# The pressure at which Zr4HfO10 (R-3m) reaches a chosen volume per atom

For Zr4HfO10 (R-3m), the aim was to find the pressure at which the volume per atom reaches 10.71 Å³, to within 0.04 Å³. The calculations were made with MACE-MPA-0 in MACE 0.3.16. The calculations can only be carried out at 0, 5, 10, 15 and 20 GPa, so the answer is limited to these settings.

A first run at 0 GPa gave a value of 11.33 Å³.

With the result too high, I relied on the fact that pressure lowers the volume per atom. That points towards 10 GPa, which gave 10.89 Å³.

Drawing a straight line through the last two results, one arrives at about 14.1 GPa. The closest setting available is 15 GPa, and it gave 10.71 Å³.

As this is within the tolerance, no further runs were needed. The search took three runs in total.